### Pressure as a control on the lattice parameter c of TeSO6 (R-3)

The task: find the pressure at which TeSO6 (R-3) has a lattice parameter c of 12.171 Å, within 0.003 Å. We calculate with PET-MAD-S 1.6 in UPET. Here the calculation accepts only a few settings, namely 0, 1.5, 3 and 4.5 GPa.

Our first setting is 1.5 GPa. It gives 12.206 Å.
So far the result is too high. We know that pressure usually shortens the lattice parameters. This points us to 3 GPa, and the run there gives 12.188 Å.
A straight line through the last two runs reaches the target at about 4.4 GPa. The nearest available setting is 4.5 GPa, which gives 12.171 Å.
The result matches 12.171 Å within the tolerance, which ends the search.